The pressure required for a chosen lattice parameter b in Nb3WO8 (Immm)

Our task is to locate the pressure that brings the lattice parameter b of Nb3WO8 (Immm) to 6.9015 Å, within 0.0060 Å, by means of PBEsol calculations in SIESTA 5.4.2. Only the settings 0, 5, 10 and 20 GPa may be used for runs. Intermediate values are not accessible.

A first calculation at 0 GPa gives a value of 6.9717 Å. As the value found so far is too high and pressure usually shortens the lattice parameters, the search continues with 5 GPa. The result at this setting is 6.9351 Å.

A linear estimate from the last two results places the target near 9.6 GPa. We therefore run at 10 GPa, the nearest setting available, and obtain 6.9017 Å. This lies within the tolerance of the target, and the search ends here after three runs.